This section determines which share of Hf replaced by Zr brings the lattice parameter a of HfC (rock salt) to 4.651 Å within 0.004 Å, using SevenNet-l3i5 in SevenNet. Calculations are available only at 0, 25, 50, 75 and 100 %.

The initial run is made at 75 % and gives 4.706 Å. The result lies above the target. To find out which way to move, a second run is made at 25 %, giving 4.669 Å.

A linear estimate from the last two runs places the target near 1 %. The closest setting that can be used is 0 %, and it yields 4.651 Å. The value falls within the tolerance, which ends the search after three runs.